At which biaxial strain in the (10-10) plane does the density of WMoN2 (P-3m1) come to 12.860 g/cm³, within 0.030 g/cm³? The question is addressed by calculations with PBEsol, carried out in VASP. Because the runs were restricted to -1, 0, +1 and +2 %, intermediate settings are not considered here.

The search begins at +1 %, where the result is 12.762 g/cm³. It is known that stretching a crystal usually lowers its density. With the current value too low, the search therefore continues at 0 %, where the result is 12.922 g/cm³. The target 12.860 g/cm³ falls between the results for 0 % and +1 %, which are adjacent settings. Both miss the tolerance. Closest: 0 %, at 12.922 g/cm³. A straight line between the two results crosses the target near +0.4 %.